At what biaxial strain in the (001) plane does the density of YSc3In2N6 (Amm2) reach 6.27 g/cm³, within 0.01 g/cm³? This is determined by calculations with PET-OMAD-S in UPET 0.3.1. The runs are restricted to the settings -3.6, -2.4, -1.2 and 0 %. Intermediate values cannot be computed.

At 0 %, the first calculation yields 6.09 g/cm³. As stretching a crystal usually lowers its density, and the present result is too low, the setting -2.4 % lies on the appropriate side. Its run gives 6.27 g/cm³. The target is 6.27 g/cm³, and this result falls within the tolerance. The search ends after two runs.